At which pressure does the density of MgGeO3 (R32) come to 5.149 g/cm³, within a tolerance of 0.010 g/cm³? To answer this, a series of SevenNet-0+D3(BJ) calculations was run in SevenNet. Calculations are available only at 0, 2, 4 and 8 GPa, so the answer can be given only in terms of these settings.

At 0 GPa, the initial run produces 4.934 g/cm³. The value obtained so far is too low, and since pressure raises the density, the next run was placed at 4 GPa, which gave 5.045 g/cm³. A linear estimate from the two latest runs gives about 7.7 GPa for the target, and the nearest available setting, 8 GPa, produces 5.153 g/cm³. The result is thus within the tolerance, which concludes the search after three runs.